Here the question is at what biaxial strain in the (0001) plane the mean nearest-neighbour distance of Cr2Te3 (P-31c) comes to 2.698 Å within 0.001 Å, and it is answered by PBEsol calculations run in VASP 6.6.1. At 0, +1, +2 and +3 %, and at no other setting, runs could be performed.

The search begins at +3 %, where the result is 2.707 Å.

It is known that stretching a crystal usually moves its atoms apart. With the current value too high, +1 % is chosen next and yields 2.690 Å.

Next, +2 % is chosen as the available setting nearest to +1.9 %, where a straight line through the last two results meets the target. It gives 2.698 Å.

Since this is within the tolerance, no further runs are needed, and the search is complete after three runs.